At which strain along [100] under uniaxial stress does the density of Ni2SiGe (Pmc2_1) hit 7.038 g/cm³, within 0.004 g/cm³? We find out by running MACE-MPA-0 calculations in MACE. The settings available for runs are -3, -1.5, 0, +1.5 and +3 %, and only those.

We start at -3 % and get 7.080 g/cm³. So far the result is too high. We know that stretching a crystal usually lowers its density, so that points to -1.5 % as the next setting. It gives 7.058 g/cm³. From the last two runs, a linear estimate lands at about -0.1 %. The closest setting we can use is 0 %. Result: 7.036 g/cm³. The search ends here, since this is within the tolerance. Total: three runs.